Here's the question: at which pressure does the mean nearest-neighbour distance of ZrTiS4 (P-4m2) reach 2.4447 Å, to within 0.0020 Å? We answer it with PBEsol calculations in VASP. Before guessing, remember that the setting can only be 0, 2, 4, 6 and 8 GPa, because those are the runs we are able to do.

We start at 8 GPa and get 2.4377 Å. We are too low at this point. The physics helps here: pressure usually brings the atoms closer together. So we move to 6 GPa, and that gives 2.4456 Å. Here the result is inside the tolerance, and the search is done after two runs. An interpolation between the runs gives about 6.23 GPa as the setting for exactly 2.4447 Å.